We searched 9 crystals of space group Pmc2_1 for an effective electron mass of 0.30 mₑ within 0.02 mₑ, calculating one candidate at a time with LDA in VASP. From earlier calculations, the candidates have the following minimum direct gaps:

```
candidate  minimum direct gap (eV)
SiGeSn2N4                      1.2
LaAgI4                         2.0
NaGe3P3                        1.3
CsGe3P3                        1.3
GaAlP2                         1.5
LiGe3P3                        1.0
KGe3P3                         1.4
Cs2SnPbI6                      2.1
LiLaI4                         2.2
```

The choice is guided by earlier results for crystals of space group Pmc2_1: where the minimum direct gap is larger, the effective electron mass is mostly larger. First up is LaAgI4: 0.90 mₑ. Above the target, hence KGe3P3 next, whose minimum direct gap of 1.4 eV is smaller. Result: 0.43 mₑ. A linear estimate from the last two results points to a minimum direct gap near 1.2 eV, so we take SiGeSn2N4 (1.2 eV), the nearest remaining, and get 0.29 mₑ. That is within tolerance. This crystal is the one looked for, and the search ends.